## Which biaxial strain in the (001) plane gives the wanted mean nearest-neighbour distance for GaSb (zinc blende)

At which biaxial strain in the (001) plane does the mean nearest-neighbour distance of GaSb (zinc blende) equal 2.648 Å, within 0.002 Å? Calculations with mBEEF in VASP 6.6.1 settle it. The search is limited to -2, -1, 0, +1 and +2 %. Runs cannot be made at any other setting.

The opening run uses −1 %. It yields 2.659 Å.

The value so far is too high. It is known that stretching a crystal usually moves its atoms apart. The next setting is therefore −2 %. It gives 2.647 Å. The target is met. The search ends here, after two runs.